The task in this entry is to find, among 10 crystals that contain gallium, one whose band gap is 3.1 eV within 0.1 eV. Each candidate is calculated separately with revPBE+D3(BJ) in Quantum ESPRESSO. Before these calculations I relaxed the crystal structures with a different method, PBE.

Each candidate's mean atomic mass is given below. These values are known before the search starts.

| candidate | structure | mean atomic mass (u) |
|---|---|---|
| GaAlAs2 | R3m | 61.6 |
| AlGaO3 | C2/m | 28.9 |
| GaAl3N4 | P6_3mc | 25.8 |
| AlGaSbAs | R3m | 73.3 |
| Al3GaP2N2 | Cmc2_1 | 30.1 |
| GaInSbP | Pmm2 | 84.3 |
| AlGa3Cu4O8 | P-3m1 | 38.6 |
| GaBiO4 | P3_121 | 57.1 |
| GaInSbP | P3m1 | 84.3 |
| AlGa5Sb6 | Cm | 92.2 |

Among crystals that contain gallium, a higher mean atomic mass has mostly gone with a smaller band gap in earlier results. I let this guide which candidate to try.

AlGa5Sb6 comes first and gives 0.0 eV. That is too low, so I turn to a crystal with a lower mean atomic mass: Al3GaP2N2, whose mean atomic mass is 30.1 u. It gives 0.3 eV. To bring the value up I take GaAl3N4, whose mean atomic mass of 25.8 u is lower. It yields 3.5 eV. The linear estimate through the last two points is a mean atomic mass of 26.3 u. The nearest candidate still open is AlGaO3, with 28.9 u. The result is 3.1 eV. The search is complete after four runs, since this is the crystal sought.